The exercise asked which of 14 crystals that contain lead had a minimum direct gap of 2.8 eV, within 0.1 eV. The minimum direct gap was calculated with PW91 in VASP 6.6.1, one candidate at a time. Before these calculations, the crystal structures had been relaxed with PBE. Before any runs were made, the mean atomic mass of every candidate was available, and the table listed it.

\begin{tabular}{lrr}
\hline
candidate & structure & mean atomic mass (u) \\
\hline
Li2PbSb2O7 & I4/mmm & 48.05 \\
CdPb4Te2Se3 & Cm & 143.33 \\
PbSO4 & Pmn2\_1 & 50.54 \\
Pb4SeS3 & R-3m & 125.49 \\
Pb3SeS2 & C2/m & 127.45 \\
SnPb2SeS2 & P3m1 & 112.70 \\
Sn2Pb4TeSeS4 & Amm2 & 116.75 \\
Pb5Te2Se3 & C2/m & 152.81 \\
Li2Ta2PbO7 & I4/mmm & 57.91 \\
CsPbBr3 & Pnma & 115.96 \\
Pb3TeSe2 & C2/m & 151.19 \\
CaSn2PbO6 & P4/mmm & 58.07 \\
MgPb4Te2Se3 & R3m & 134.52 \\
SnPbO2 & R3m & 89.48 \\
\hline
\end{tabular}

Among crystals that contain lead, earlier results showed that the minimum direct gap was mostly smaller where the mean atomic mass was higher. The search followed this trend.

The first candidate was Pb3SeS2, whose minimum direct gap came out as 0.4 eV.

Since the value was below the target, the search moved to a lower mean atomic mass with PbSO4, at 50.54 u, which gave 4.1 eV.

According to a straight line through the two latest points, the target corresponded to a mean atomic mass near 77.56 u. We chose SnPbO2, whose mean atomic mass of 89.48 u came closest, and obtained 1.3 eV.

Drawing a straight line through the last two results, we estimated that the target lay at a mean atomic mass of about 68.62 u. The closest remaining candidate was CaSn2PbO6 (58.07 u), which gave 2.2 eV.

The value lay below the target, so the search moved to a lower mean atomic mass. For Li2Ta2PbO7, with 57.91 u, the calculation gave 2.8 eV.

With the value inside the tolerance around the target of 2.8 eV, this crystal was the answer, found after five runs.